I ask which of 14 crystals of three elements has an estimated Vickers hardness of 40.6 GPa, within 1.0 GPa, and calculate the estimated Vickers hardness one candidate at a time with LDA in the unnamed code. From earlier calculations, I have the following values of bulk modulus for the candidates.

| candidate | structure | bulk modulus (GPa) |
|---|---|---|
| In4SbN3 | P-43m | 102 |
| In4PN3 | P-43m | 118 |
| Si2Sn3C | I-4m2 | 79 |
| In4SbAs3 | P-43m | 56 |
| Ga2BP3 | Cc | 111 |
| B4PN3 | Cm | 297 |
| Ga4PN3 | P-43m | 157 |
| In4SbP3 | P-43m | 63 |
| Si2Ge3C | I-4m2 | 103 |
| Al2AsP | P3m1 | 82 |
| Al2AsP | R3m | 82 |
| Si3SnC4 | P-43m | 205 |
| B2PN | Cm | 239 |
| Si7Ge8Sn | F-43m | 80 |

For crystals of three elements, earlier results indicate that the estimated Vickers hardness is mostly higher where the bulk modulus is higher. This guides my choice.

I start with Al2AsP (P3m1), whose estimated Vickers hardness comes out as 6.7 GPa. With the result below the target, I move to B4PN3, whose bulk modulus of 297 GPa is higher. The calculation gives 40.3 GPa. This crystal matches the target of 40.6 GPa within the tolerance, so it is the one I was looking for. The search took two runs.